At what biaxial strain in the (001) plane does the static permittivity of MgO (rock salt) come to 12.34, within a tolerance of 0.08? Calculations with PBE in Quantum ESPRESSO 7.5 are used to find out. For this question the available runs cover -1.6, -0.8, 0, +0.8 and +1.6 % only.

The search begins at 0 %, where the result is 11.14.

This is too low, and since a single run does not show which way to go, a second one is made at -1.6 %, giving 10.79.

The last step went the wrong way, so the next run is at +1.6 %, on the other side, and gives 12.36.

This result lies within the tolerance, and the search ends.